We search for the pressure that brings the c-axis lattice thermal conductivity at 300 K of ScAlN2 (P-4m2) to 56.4 W/(m K). The tolerance is 0.1 W/(m K). All runs use PBEsol in VASP 6.6.1. Calculations can be done for 0, 1.5, 3 and 4.5 GPa and for no other setting.

At 0 GPa, the first run yields 56.6 W/(m K). The first run at an extreme setting gave a value that was too high. This leaves settings on one side only. We therefore try 3 GPa. The result is 56.0 W/(m K). By a linear estimate, the target lies at about 1.0 GPa. The next run is at 1.5 GPa, the nearest available setting. It yields 56.4 W/(m K). This falls within the tolerance of the target value, 56.4 W/(m K). The search ends after three runs.